For Cs6InAs3 (P2_1/m), the question is which share of Cs replaced by K brings the density to 2.75 g/cm³, within 0.08 g/cm³. Runs with PET-OMat-S in UPET 0.3.1 settle it. For this question the available settings are 0, 25, 41.7, 75 and 100 %, and the answer must be drawn from among them.

A first calculation at 25 % yields 3.95 g/cm³.

This is too high, and a single run does not tell us in which direction to move, so a second run is made at 0 %. It gives 4.42 g/cm³.

A linear estimate from the last two runs places the target near 89 %. We take the nearest available setting, 100 %, and obtain 2.75 g/cm³.

This is close enough to the target, and no further run is needed.